## Screening crystals of three elements for a chosen value of the Young's modulus

We have 12 crystals of three elements and want one with a Young's modulus of 54.3 GPa, give or take 10.0 GPa. The Young's modulus is obtained from SevenNet-l3i5 calculations in SevenNet, for one candidate after another.

The volume per atom of each candidate is known from earlier calculations and is listed below.

```
candidate  structure  volume per atom (Å³)
VGaO4           Cmmm                10.291
TiCo4Mo        F-43m                12.235
Hf2TiC3        P-3m1                11.802
In2BiSe4      P4/nnc                32.377
FeNi3O4        Pm-3m                 9.692
ZnSiO3           R32                 9.217
FeRu2Bi      Heusler                15.997
GaAg6Sb         Pmm2                18.901
Ta2Co9W        P-3m1                11.873
CoIrSi4         R-3m                14.078
NbCrC           P3m1                12.286
CeSnO4      I4_1/amd                15.473
```

For crystals of three elements, previous results suggest that the Young's modulus is mostly lower where the volume per atom is larger. The choice is guided by this.

1. We calculate FeNi3O4 first and obtain 247.6 GPa.
2. The value exceeds the target, so we turn to a crystal with a larger volume per atom. For GaAg6Sb, at 18.901 Å³, the result is 28.4 GPa.
3. A linear estimate based on the last two results suggests a volume per atom of about 17.813 Å³. We therefore calculate FeRu2Bi, whose volume per atom of 15.997 Å³ is the nearest remaining, and find 13.3 GPa.
4. The result for FeRu2Bi moved away from the target, against the rule of thumb, so the volume per atom is evidently not all that counts. We continue the search. To bring the value up, we pick CoIrSi4, whose volume per atom of 14.078 Å³ is smaller. This yields 51.7 GPa.

This is the crystal we were looking for, and the search ends here.